For ZnCdTe2 (R3m), which biaxial strain in the (0001) plane gives a density of 5.702 g/cm³ within 0.008 g/cm³? Calculations with PBEsol in SIESTA 5.4.2 decide. The admissible settings are -2.25, -1.5, -0.75 and 0 %, and no others.

First result, at −1.5 %, is 5.801 g/cm³.

Result so far: too high. Known relation: stretching a crystal usually lowers its density. Next setting accordingly: 0 %. Value: 5.698 g/cm³.

That meets the target of 5.702 g/cm³ within the tolerance, so no further run is needed.